On the dependence of the volume per atom of MgZn2In2O6 (R3m) on biaxial strain in the (0001) plane

The question taken up next concerns MgZn2In2O6 (R3m): which biaxial strain in the (0001) plane gives it a volume per atom of 13.22 Å³, to within 0.03 Å³? It is settled by calculations with MACE-MPA-0+D3(BJ) in MACE. Calculations are available at 0, +0.8, +1.6 and +2.4 % and at no other settings.

We begin at 0 %, where the calculation yields 13.01 Å³. With the current result too low, the next step follows from the fact that stretching a crystal usually gives it more volume. That step is +1.6 %, and its value is 13.27 Å³. Since the results at 0 % and +1.6 % bracket the target, +0.8 %, which lies between them, is tried next, giving 13.14 Å³. The neighbouring settings +0.8 % and +1.6 % bracket the target of 13.22 Å³, yet neither result lies within the tolerance. The closer of the two is +1.6 %, with 13.27 Å³. A straight line between the two results reaches the target at about +1.29 %.

Each of the runs discussed so far appears in the table that follows, arranged in order of execution.

```
strain (%)  volume per atom (Å³)
0                          13.01
1.6                        13.27
0.8                        13.14
```